# Net spin moment per atom as a selection criterion for crystals that contain platinum

Among 9 crystals that contain platinum, which one has a net spin moment per atom of 1.388 μB, to within 0.030 μB? Candidates are calculated one after the other with PBE in CP2K. The geometries were taken from an earlier relaxation carried out with LDA.

The following table gives the density of states near the Fermi level of each candidate, taken from previous calculations.

| candidate | DOS within 0.2 eV of the Fermi level (states/eV per atom) |
|---|---|
| Fe3Co4Pt (I4/mmm) | 0.59 |
| Fe7Pt (Im-3m) | 0.59 |
| Fe3CoNiPt (P3m1) | 0.78 |
| Fe3Ni4Pt (I4/mmm) | 0.66 |
| Fe5Ni2Pt3 (P2/m) | 0.56 |
| Fe3Ni3Pt2 (P4mm) | 0.80 |
| Fe2Co2Pt (I4mm) | 0.64 |
| MnPt3 (Cu3Au type) | 0.74 |
| Ni2Pt (I4/mmm) | 1.40 |

Earlier results for crystals that contain platinum show that those with a higher density of states near the Fermi level mostly have a smaller net spin moment per atom. This relation is used to guide the choice of candidates. Fe7Pt is taken as the first candidate. The calculated net spin moment per atom is 2.340 μB. The value lies above the target. The search therefore moves to Fe3Ni3Pt2, whose density of states near the Fermi level of 0.80 states/eV per atom is higher, and obtains 1.378 μB. This is the crystal that was sought, and the search concludes here.